Among 9 crystals that contain arsenic, we look for one whose band gap comes to 0.60 eV, allowing 0.05 eV either way. We calculate the band gap with r2SCAN+D3(BJ)-ATM in the unnamed code, one crystal at a time.

For each candidate, the formation energy is already known from earlier calculations. The table that follows lists them.

| candidate | formation energy (eV/atom) |
|---|---|
| Al6As5P (P31m) | -0.623 |
| Al2AsP (Pmn2_1) | -0.666 |
| Al5GaIn2As8 (I-4m2) | -0.517 |
| K4CdAsP (R3m) | -0.510 |
| Ca2AsH3O6 (P-62m) | -1.796 |
| In4As3P (Cmm2) | -0.369 |
| Sr2ZnAsP (Cmc2_1) | -1.150 |
| AlGaIn2AsP3 (Cm) | -0.465 |
| In2AsP (P-4m2) | -0.361 |

Among crystals that contain arsenic, a higher formation energy mostly goes together with a smaller band gap, as earlier results show. This gives us a useful hint for choosing the next candidate.

The first candidate is Ca2AsH3O6. Its band gap comes out as 1.56 eV. Since the value exceeds the target, the next candidate should have a higher formation energy. The calculation for Sr2ZnAsP, whose formation energy is -1.150 eV/atom, gives 0.95 eV. The last two results define a straight line, and that line meets the target at a formation energy of about -0.779 eV/atom. Of the remaining candidates, Al2AsP, with -0.666 eV/atom, is the best match. It gives 1.72 eV. With Al2AsP, the value went the wrong way, even though the rule of thumb suggested otherwise. This shows that the formation energy alone does not decide the result. The search goes on. To bring the value down, a crystal with a higher formation energy is needed. In2AsP, with a formation energy of -0.361 eV/atom, gives 0.59 eV. We can stop here: this crystal meets the target of 0.60 eV.